Pressure as a control parameter for the lattice parameter c of TaCrC2 (P-6m2)

For TaCrC2 (P-6m2), the pressure is varied until the lattice parameter c comes within 0.0040 Å of 4.1891 Å, with each setting calculated in CP2K at the PBE level. Runs are restricted to the settings 0, 5, 10 and 20 GPa.

The initial setting is 10 GPa, for which the calculation gives 4.1770 Å. The value obtained so far is too low. Since pressure usually shortens the lattice parameters, the next run is made with 0 GPa, which gives 4.2197 Å. A linear estimate places the target at about 7.2 GPa. Since 5 GPa is the nearest setting available, the next run is made there, with a result of 4.1977 Å. The target of 4.1891 Å is bracketed by the results for 5 GPa and 10 GPa, two adjacent settings, and no further setting can be tried. Since neither result is within the tolerance, the search is ended without a match. The closest result, 4.1977 Å, belongs to 5 GPa. Interpolating linearly gives about 7.1 GPa for the target.

All runs described above are listed in the table below in the order in which they were carried out.

```
pressure (GPa)   c (Å)
10              4.1770
0               4.2197
5               4.1977
```